The question here is which of 13 crystals that contain zinc has an elastic constant C13 of 77 GPa, within 2 GPa. The elastic constant C13 is calculated with MACE-MPA-0 in MACE 0.3.16, one candidate at a time.

Earlier calculations give the mean nearest-neighbour distance for every candidate, as follows:

```
candidate           mean nearest-neighbour distance (Å)
MgZn2Te3 (P3m1)                                  2.7172
ZnCuTeS (R3m)                                    2.3736
LiZn3B (P6/mmm)                                  2.3163
MgZnCd2S4 (P3m1)                                 2.4525
Zn6TeSe2S3 (P3m1)                                2.4108
MgZnO2 (P-6m2)                                   2.0179
Zn5Te4S (R3m)                                    2.5857
ZnGeP2 (P-4m2)                                   2.3732
BaCaZn2Ge2 (P-6m2)                               2.8059
MnZnO2 (P3m1)                                    2.0282
ZnSiO3 (R-3c)                                    1.7081
GdZnTl (P6_3/mmc)                                2.9311
ScZn3InO6 (R3m)                                  2.0186
```

Among crystals that contain zinc, a larger mean nearest-neighbour distance has mostly gone with a lower elastic constant C13 in earlier results. That helped decide which candidate to try.

I started with BaCaZn2Ge2, which gave 28 GPa. The value is too low, so the next choice was ScZn3InO6, whose mean nearest-neighbour distance is smaller at 2.0186 Å. It came out at 77 GPa. With 77 GPa, ScZn3InO6 meets the target of 77 GPa. In all, this took two runs.